Using the unnamed code with PBEsol, we search for the thickness of a film with (10-10) faces that gives InN (wurtzite) an electron affinity of 4.846 eV, accepting any result within 0.020 eV of this value. Runs are available at 6.1, 9.2, 12.3 and 15.3 Å and at no other setting.

At 6.1 Å, the starting point of the search, the result is 4.611 eV. With the first run placed at the outermost setting and its result below the target, every remaining candidate lies on one side. The next step is 9.2 Å, and it gives 4.837 eV. That is close enough to the target, so the search stops at this point, having taken two runs.